This search targets a density of 5.2 g/cm³ (within 0.1 g/cm³) for LaYCuS4 (I4mm) by varying the pressure. All runs use PET-MAD-S 1.6 in UPET. The settings available to me were 0, 5, 10, 15 and 20 GPa, and I have no results in between.

The initial run at 0 GPa gives a value of 4.9 g/cm³.

At this point my result was too low. It is known that pressure raises the density, so the next setting I chose was 5 GPa, and it yielded 5.2 g/cm³. The result agrees with 5.2 g/cm³ within the tolerance, which concluded the search. In total I made two runs.